## Locating the share of P replaced by N at which GaP (zinc blende) reaches the wanted volume per atom

Goal: find the share of P replaced by N at which the volume per atom of GaP (zinc blende) reaches 16.5 Å³, within 0.4 Å³. We run PET-MAD-S 1.6 calculations in UPET 0.3.1. The setup allows runs at 0, 25, 50, 75 and 100 % and at no other settings.

We start at 25 % and get 17.7 Å³. Too high so far, and the direction is unclear from a single run. We add a run at 75 %: 13.4 Å³. The linear estimate from the last two runs points to 39 %. We run at 50 %, the closest setting we have, and get 15.5 Å³. The available settings offer no match. 25 % and 50 % are neighbours whose results enclose 16.5 Å³, and both miss it by more than the tolerance. The nearest is 50 %, which gives 15.5 Å³, and a straight line between the results crosses the target near 39 %.